## Identifying a crystal with a given minimum direct gap among crystals that contain indium

The task is to find, among 11 crystals that contain indium, a crystal whose minimum direct gap is 0.45 eV, within 0.08 eV. Each candidate is calculated in turn with GLLB-SC as implemented in GPAW. The crystal structures had been relaxed with PBE+D3(BJ) before these calculations. Each candidate's mean atomic mass is available beforehand and is shown below.

| candidate | mean atomic mass (u) |
|---|---|
| GaIn3Te4 (P3m1) | 116 |
| InBiSe3 (R3m) | 112 |
| GaIn3TeSe3 (P3m1) | 97 |
| InS (P6_3/mmc) | 73 |
| GaInTeSe (Cm) | 98 |
| GaIn3Se3S (P3m1) | 85 |
| InCuP2Se6 (P-31c) | 71 |
| InCuBr4 (C2/m) | 83 |
| In2S3 (P-3m1) | 65 |
| InCuCl4 (P2/m) | 53 |
| In2BrClO2 (Pmm2) | 63 |

Among crystals that contain indium, a higher mean atomic mass has mostly gone together with a smaller minimum direct gap in earlier results, and the choice of candidates is guided by this. The first candidate is InCuP2Se6, with a minimum direct gap of 1.07 eV. Because this is too high, the search moves to InCuBr4, a crystal with a higher mean atomic mass of 83 u. Its result is 2.12 eV. Contrary to the rule of thumb, InCuBr4 takes the result further from the target. The mean atomic mass evidently does not decide alone, and we continue. With the result above the target, we continue with GaIn3Te4, whose mean atomic mass is higher at 116 u. It gives 0.49 eV. With this result, the crystal sought has been found, after three runs in total.